The share of In replaced by B is sought at which InAs (zinc blende) has a transverse speed of sound of 2.213 km/s (tolerance 0.080 km/s). Runs are done with PET-OMAD-S in UPET. Runs can only be made at the following settings: 0, 25, 50, 75 and 100 %.

Starting at 100 %, the result is 4.542 km/s.

Setting 50 % was chosen next. The first run, at the end of the available range, had given a value above the target, which leaves only settings on one side. The run with 50 % gives 2.508 km/s.

Correct direction, insufficient step. Continuing to 25 % gives 2.375 km/s.

The change was in the right direction but too small, so 0 % is run next and gives 2.173 km/s.

The search ends here, since the result is close enough to the target. Total: four runs.

Below is the complete list of runs, in the order in which they were performed.

| share replaced (%) | transverse speed of sound (km/s) |
|---|---|
| 100 | 4.542 |
| 50 | 2.508 |
| 25 | 2.375 |
| 0 | 2.173 |